The aim of this series is to determine at which pressure the band gap of GeO (P4/nmm) reaches 1.203 eV, within 0.008 eV. Calculations with G0W0@PBE in VASP 6.6.1 are used to answer this. Prior to these calculations, the crystal structures had been relaxed with r2SCAN+rVV10. Only the settings 0, 0.5, 1 and 1.5 GPa are open to calculation in the present work.

The initial run was made at 0 GPa and produced 1.310 eV.

The first run used the setting at one end of the range, and its value came out too high. That leaves only the settings on one side, so 0.5 GPa is tried next. It gives 1.253 eV.

A straight line through the last two runs reaches the target at about 0.94 GPa. The nearest available setting is 1 GPa, which gave 1.199 eV.

This lies within the tolerance of the target, and the search is concluded after three runs.